Among 12 films with (110) faces that contain silicon, one with a work function of 4.84 eV to within 0.03 eV is sought. Each candidate in turn is calculated with PBEsol in Quantum ESPRESSO 7.5. Previous calculations provide the mean nearest-neighbour distance for all candidates.

| candidate | crystal structure | film | mean nearest-neighbour distance (Å) |
|---|---|---|---|
| CoRuSi2(110) | P4/mmm | 6.1 Å | 2.37 |
| TiSi(110) | rock salt | 5.3 Å | 2.48 |
| CrRu2Si(110) | Heusler | 4.1 Å | 2.47 |
| WMoSi4(110) | Cmme | 5.9 Å | 2.42 |
| NiPtSi2(110) | P4mm | 9.2 Å | 2.34 |
| FeSi2(110) | fluorite | 9.4 Å | 2.29 |
| NiPdSi2(110) | Pmc2_1 | 8.8 Å | 2.30 |
| TiFe2Si(110) | Heusler | 9.9 Å | 2.39 |
| TaNiSi(110) | half-Heusler | 6.0 Å | 2.37 |
| CoSi2(110) | fluorite | 5.6 Å | 2.28 |
| TiNbSi4(110) | F222 | 8.3 Å | 2.49 |
| TiVSi4(110) | F222 | 4.0 Å | 2.48 |

The choice of candidates rests on earlier results for films with (110) faces that contain silicon: in these, a larger mean nearest-neighbour distance usually comes with a smaller work function.

The search starts with TiNbSi4(110), which gives 4.21 eV. Since the value is too low, NiPdSi2(110) is chosen next for its smaller mean nearest-neighbour distance of 2.30 Å. It yields 4.75 eV. The result is too low. The next candidate therefore has a smaller mean nearest-neighbour distance: CoSi2(110), at 2.28 Å, which gives 4.96 eV. A straight line through the last two results puts the target at a mean nearest-neighbour distance of about 2.29 Å. Among the crystals left, FeSi2(110) comes nearest, with 2.29 Å, and it gives 4.85 eV. The result agrees with 4.84 eV within the tolerance, which identifies this crystal as the one sought.